This section finds the pressure at which the band gap of ZnS (zinc blende) comes to 3.61 eV, within 0.01 eV, using calculations with G0W0@PBE in VASP. The crystal structures had been relaxed with PBEsol before these calculations. Calculations are available only at 0, 1.5, 3 and 4.5 GPa.

The search begins at 0 GPa, which gives 3.37 eV. The search began at the end of the range of settings, where the result came out too low. This leaves settings on one side only. With 3 GPa the calculation gives 3.54 eV. On a straight line through the last two runs, the target falls at roughly 4.2 GPa. The next run is therefore at 4.5 GPa, which gives 3.61 eV. The target is reached within the tolerance, and the search finishes here.